Finding a target change in volume per atom among hafnium-doped crystals that contain carbon

Question for this entry: which of the 10 hafnium-doped crystals that contain carbon reaches a change in volume per atom of -3.144 % (within 0.070 %)? Each candidate gets its own PET-OMat-S calculation in UPET. Earlier calculations give the following distances to the site's neighbours for the candidates:

\begin{tabular}{lrrr}
\hline
candidate & crystal structure & defect & mean distance to neighbours (Å) \\
\hline
Ti2AlC & P6\_3/mmc & Hf-doped, cell of 32 atoms & 2.207 \\
Ti5Al2C3 & R-3m & Hf-doped, cell of 40 atoms & 2.253 \\
Ta2Nb4C3 & Cm & Hf-doped, cell of 27 atoms & 2.240 \\
TiVCN & R3m & Hf-doped, cell of 28 atoms & 2.188 \\
TiTaNb2C4 & P2/m & Hf-doped, cell of 32 atoms & 2.255 \\
Zr3CN & R-3 & Hf-doped, cell of 30 atoms & 2.287 \\
YC2 & I4/mmm & Hf-doped, cell of 24 atoms & 2.514 \\
ZrCdSeC & P3m1 & Hf-doped, cell of 36 atoms & 1.990 \\
TiWC & P3m1 & Hf-doped, cell of 27 atoms & 2.190 \\
Ti3AlC & Pm-3m & Hf-doped, cell of 40 atoms & 2.175 \\
\hline
\end{tabular}

For hafnium-doped crystals that contain carbon, earlier results suggest that when the distance to the site's neighbours is larger, the change in volume per atom is mostly smaller. That guides my next pick. The first candidate is Hf-doped TiWC, and its change in volume per atom comes out as 1.410 %. Too high. I moved to Hf-doped YC2, whose distance to the site's neighbours is larger (2.514 Å), and got -3.154 %. The result for Hf-doped YC2, -3.154 %, is close enough to -3.144 %. That took two runs.